## Setting the biaxial strain in the (100) plane for a target minimum direct gap in ScAl6GaN8 (C2/m)

For ScAl6GaN8 (C2/m), the goal is a minimum direct gap of 2.89 eV, with a tolerance of 0.01 eV. The setting to vary is the biaxial strain in the (100) plane, and each run is an AM05 calculation in SIESTA. These calculations start from structures that had already been relaxed with PBEsol. The available runs cover -1.5, -0.75, 0, +0.75 and +1.5 % and nothing in between.

Starting from 0 %, the calculation gives 2.80 eV. To see which way the value moves after a first result that is too low, we add a run at +1.5 % and obtain 2.71 eV.

The last two results, joined by a straight line, suggest about -1.50 %. At -1.5 %, the nearest setting on offer, the value is 2.89 eV. The run at -1.5 % gives 2.89 eV, close enough to 2.89 eV, and the search ends after three runs.